It was to be determined which of 13 crystals that contain hafnium has a mean nearest-neighbour distance of 2.2540 Å within 0.0300 Å. Candidates were calculated one after the other using GPAW 26.7.0 at the PBE level.

The following table lists the candidates together with their known mean atomic mass.

| candidate | structure | mean atomic mass (u) |
|---|---|---|
| BaHf2SnO6 | Pmm2 | 70.90 |
| Hf4ZnPbC2 | P-6m2 | 126.32 |
| CaHfTa2O8 | P2 | 59.04 |
| HfO2 | P4_2/nmc | 70.16 |
| HfTiSi2 | Pmc2_1 | 70.63 |
| HfZn2SnO6 | R3 | 52.40 |
| HfNb2N3 | I4/mmm | 67.72 |
| HfSi2N4 | I-42d | 41.53 |
| HfSi | Cmmm | 103.29 |
| HfGe2N4 | spinel | 54.25 |
| HfTa3C2N2 | P3m1 | 96.67 |
| HfSi2GeO8 | I-4m2 | 36.27 |
| HfNi2SnO6 | R3 | 51.06 |

Since, for crystals that contain hafnium, a higher mean atomic mass has mostly been accompanied by a larger mean nearest-neighbour distance in earlier results, candidates are chosen with this in view.

Hf4ZnPbC2 was calculated first, yielding a mean nearest-neighbour distance of 2.4779 Å.

A result above the target was obtained, so HfSi was selected, having a lower mean atomic mass of 103.29 u. The calculation gave 2.7204 Å.

The result for HfSi moved away from the target, contrary to the rule of thumb. The mean atomic mass is therefore not the only factor, and the search was continued. Since the last result was too high, a candidate with a lower mean atomic mass was taken. For CaHfTa2O8 (59.04 u), 1.9859 Å was obtained.

Drawing a straight line through the previous two results pointed to a mean atomic mass of about 75.19 u. Among those left, BaHf2SnO6 (70.90 u) was closest. Its result was 2.1816 Å.

The value falls short of the target. Accordingly, HfTa3C2N2, whose mean atomic mass is higher at 96.67 u, was calculated next and yielded 2.2662 Å.

This crystal meets the tolerance and is recorded as the result of the search, which required five runs.